The task is to find the biaxial strain in the (001) plane at which the band gap of Rb2Ca2SbAs (P4mm) reaches 1.446 eV, within 0.004 eV. We answer this with PBEsol calculations in GPAW. The settings we are able to run are 0, +0.5, +1 and +1.5 %, and no others.

The first run, at 0 %, gives 1.476 eV. The first run used the setting at one end of the range, and its result was already too high. That leaves only the settings on one side, so the next run uses +1 %, which gives 1.421 eV.

Fitting a straight line to the last two points gives about +0.55 %. The closest setting we can use is +0.5 %, with a result of 1.447 eV. This is within the tolerance of the target, so the search stops here.